Using PET-MAD-S 1.6 in UPET 0.3.1, we search for the strain along [11-20] under uniaxial stress at which Al2InCuO4 (P-6m2) has a density of 5.712 g/cm³, to within 0.004 g/cm³. Calculations are available only at -2.25, -1.5, -0.75 and 0 %.

The first run, at -2.25 %, gives 5.742 g/cm³.

The value so far is too high. Since stretching a crystal usually lowers its density, the next run used -1.5 %, which gave 5.715 g/cm³. This value falls within the tolerance, and no further runs are needed.